# Which of the crystals that contain tungsten has the wanted formation energy?

The task is to pick from 11 crystals that contain tungsten the one whose formation energy comes within 0.05 eV/atom of -2.09 eV/atom. Calculations with PBEsol in VASP are run for one candidate at a time. The mean atomic mass is already known for every candidate and is listed in the table below.

```
candidate,structure,mean atomic mass (u)
WSe3,P4/nmm,105.19
NbWCN,I-4m2,75.69
LiW6Se8,R-3,116.12
TaWGe,P3m1,145.81
W4C3,R-3m,110.20
CrWO4,P-42_1m,49.97
TiW2,I4/mmm,138.52
HfTi2W3N6,P3m1,75.82
NiW2B2,Immm,89.60
WMo3,P-1,117.92
TaW2MoP4,Amm2,96.06
```

Earlier results give a useful hint here. For crystals that contain tungsten, a higher mean atomic mass mostly goes together with a higher formation energy, so we can use the mean atomic mass of each candidate to guide the choice.

First we calculate TaW2MoP4 and obtain a formation energy of -0.69 eV/atom. We are above the target and therefore move to a lower mean atomic mass. For CrWO4, at 49.97 u, we find -2.10 eV/atom. The result meets the condition, so this is the crystal sought, found after two runs.